**A band gap to order: choosing from crystals that contain oxygen**

Using r2SCAN+D3(BJ) in GPAW, I searched 13 crystals that contain oxygen for a band gap of 3.52 eV, within 0.20 eV, one calculation at a time. Here is the mean nearest-neighbour distance of each candidate, as found in earlier calculations.

| candidate | mean nearest-neighbour distance (Å) |
|---|---|
| ZnBeO2 (P3m1) | 1.7165 |
| GeO2 (P6_322) | 1.7388 |
| MgSnO2 (I4mm) | 2.0493 |
| Ca3MgO (Pm-3m) | 2.6741 |
| MgH2O2 (P-3m1) | 1.1873 |
| GeO2 (Fd-3m) | 1.7228 |
| MnC2O6 (P2_1/c) | 1.3481 |
| Rb2O (antifluorite) | 2.9050 |
| ScHO2 (Cmc2_1) | 1.5316 |
| ZnSn2O3 (P4/nmm) | 2.1455 |
| Sr3MgO (Pm-3m) | 2.8611 |
| ZnAl2GeO6 (P-6m2) | 1.8456 |
| SiO2 (P6_322) | 1.6145 |

Among crystals that contain oxygen, earlier results suggest that a larger mean nearest-neighbour distance mostly goes with a smaller band gap. That gave me a way to choose. I started with MgSnO2, which gives 2.43 eV. The value is too low, so the next candidate has a smaller mean nearest-neighbour distance: GeO2 (Fd-3m), at 1.7228 Å, giving 3.46 eV. That meets the target of 3.52 eV, so this crystal is the one.